For SiO2 (C222_1), the strain along [001] under uniaxial stress is sought at which the transverse strain equals 0.208 % within 0.020 %. The search uses Tersoff as implemented in LAMMPS 22 Jul 2025. Calculations can be run only at the following settings: -2, -1, +1 and +2 %.

Starting at -1 % yields 0.109 %. The value so far is too low. Since a crystal that is stretched in one direction usually shrinks across it, the next setting lies on the side this indicates, and -2 % gives 0.215 %. This falls within tolerance, so the search is complete after two runs. If the runs are interpolated, 0.208 % itself would be reached at about -1.93 %.